At which biaxial strain in the (001) plane does the volume per atom of TiO2 (Pbca) come to 10.86 Å³, within 0.03 Å³? This is determined by calculations with PET-OMat-S in UPET 0.3.1. Runs can only be made at the following settings: -4.5, -3, -1.5 and 0 %.

A first run at −3 % gives a value of 10.69 Å³. Status: the value is too low. It is known that stretching a crystal usually gives it more volume. Setting 0 % lies on the side this indicates, and its result is 11.03 Å³. A straight line through the two latest points meets the target near −1.5 %, so −1.5 % is chosen. Result: 10.86 Å³. This is within tolerance of the target, and the search ends.